Search among crystals that contain iron for a target formation energy

We set out to find which of 10 crystals that contain iron has a formation energy of -0.60 eV/atom, within 0.06 eV/atom, calculating the formation energy with RPBE in SIESTA for one candidate at a time.

The table below lists the volume per atom of the candidates, taken from calculations carried out earlier.

```
candidate  structure  volume per atom (Å³)
Fe2Ni9Pt      P4/mmm                  11.8
La2FeBiO6      P-6m2                  17.0
LaFeBiO       P4/nmm                  22.7
FeCo       CsCl type                  11.9
FeNiPt2       P4/mmm                  14.1
FeCo2Ni       P4/mmm                  11.6
FeNiIr2       P4/mmm                  13.2
YFeSi         P4/nmm                  18.1
Fe2BSb          P2_1                  14.6
Fe2Pd9Pt      P4/mmm                  15.3
```

For crystals that contain iron, previous results indicate that the formation energy tends to be lower where the volume per atom is larger, and the choice of the next candidate followed this trend.

We began with FeCo2Ni and obtained a formation energy of 0.01 eV/atom. The result was too high. We therefore chose a candidate with a larger volume per atom, FeNiPt2 with 14.1 Å³, and obtained -0.21 eV/atom. Following a straight line through the previous two results, we looked for a volume per atom near 18.5 Å³. The best match left was YFeSi, with 18.1 Å³, and it gave -0.57 eV/atom. With this result the sought crystal had been found, and no further candidates were examined.